This search looks for the pressure that brings the net spin moment per atom of AlFe3 (Fm-3m) to 1.344 μB. A deviation of up to 0.005 μB is accepted. All runs use PBEsol in VASP 6.6.1. The set of possible settings was limited to 0, 2.5, 5 and 10 GPa.

The first run, at 0 GPa, gives 1.446 μB.

Since the first setting lies at one end of the range, a result that is too high leaves only one side open. The search moves to 2.5 GPa. This run gives 1.429 μB.

The last step went the right way but not far enough. The next run is at 10 GPa, further on. It gives 1.345 μB.

The result falls within the tolerance. In total, the search took three runs.